## Finding the thickness of a film with (11-20) faces that gives HfTaC2 (R-3m) a specified work function

For HfTaC2 (R-3m), the thickness of a film with (11-20) faces is sought at which the work function equals 3.855 eV within a tolerance of 0.010 eV. The calculations are done with PBEsol in CP2K 2026.2. The geometries used here come from a relaxation carried out beforehand with r2SCAN. A run may be performed at each of the settings 4.8, 6.4, 8 and 9.6 Å, but at no other setting.

Starting at 9.6 Å, the calculation gives 3.795 eV. The first run, at the extreme setting, gave a value that was too low, which leaves only one direction open. The run at 6.4 Å comes next and yields 3.850 eV. The target is thus met within the tolerance, and the search concludes after two runs.